I sought, among 15 crystals that contain rhodium, a crystal with a density of states near the Fermi level of 0.744 states/eV per atom within 0.030 states/eV per atom. The density of states near the Fermi level was computed with r2SCAN in the unnamed plane-wave code, one candidate at a time. For each candidate the mean atomic mass is already known. It is listed in the following table.

| candidate | structure | mean atomic mass (u) |
|---|---|---|
| Pt5Rh | P4/mmm | 179.72 |
| YRh2Ge2 | I4/mmm | 88.00 |
| In2Rh | P4/mmm | 110.85 |
| AlRhRuMo | P4mm | 81.73 |
| LiRh2Si2 | P4/mbm | 53.79 |
| RhO2 | rutile | 44.97 |
| Al2PtRh | P4/mmm | 87.99 |
| TiRh3 | Cu3Au type | 89.15 |
| Rh2Ru5 | C2/m | 101.60 |
| MnAlNiRh | Pmmm | 60.88 |
| TaAl5Rh4 | P4/mmm | 72.75 |
| RhRu | R-3m | 101.99 |
| NbRh | NiAs type | 97.91 |
| TaAl2Rh | P4/mmm | 84.46 |
| Al3CoRhRu | Amm2 | 57.31 |

My choice is guided by earlier results for crystals that contain rhodium, in which those with a higher mean atomic mass mostly also show a higher density of states near the Fermi level.

The first candidate is TaAl2Rh, with a density of states near the Fermi level of 0.482 states/eV per atom.

As the value is too low, I went on to RhRu, whose mean atomic mass of 101.99 u is higher. The calculation gives 0.976 states/eV per atom.

From the last two results, a linear estimate gives a mean atomic mass of about 93.76 u for the target. The candidate left with the closest mean atomic mass is NbRh (97.91 u), and it gives 0.752 states/eV per atom.

That matches the target of 0.744 states/eV per atom, and the search among the crystals is complete.